For ZnGa4CdO8 (C2/m), a mean nearest-neighbour distance of 1.962 Å is targeted, with a tolerance of 0.001 Å. The biaxial strain in the (001) plane is varied, and each setting is calculated with SevenNet-0 in SevenNet. Runs could be carried out at -1, -0.5, 0, +0.5 and +1 % and at no other setting.

At 0 %, the result is 1.959 Å.
The value obtained so far was too low. It is known that stretching a crystal usually moves its atoms apart. The next run therefore used +0.5 %, on the side this points to. It gave 1.962 Å.
The target was 1.962 Å, and this result lies within the tolerance. The search therefore ends.